Finding the biaxial strain in the (001) plane that gives GaIn3P4 (Amm2) a chosen band gap

The aim is to find the biaxial strain in the (001) plane at which GaIn3P4 (Amm2) has a band gap of 1.232 eV, within 0.007 eV. The runs use GLLB-SC in GPAW. Before the calculations, all structures were relaxed with PBEsol. The possible settings are -1.5, -0.75, 0, +0.75 and +1.5 %. Values between them were not calculated.

A first calculation at 0 % yields 1.367 eV.
This lies above the target. To find the direction, a run at +1.5 % follows. It yields 1.230 eV.
This is within the tolerance, and the search ended.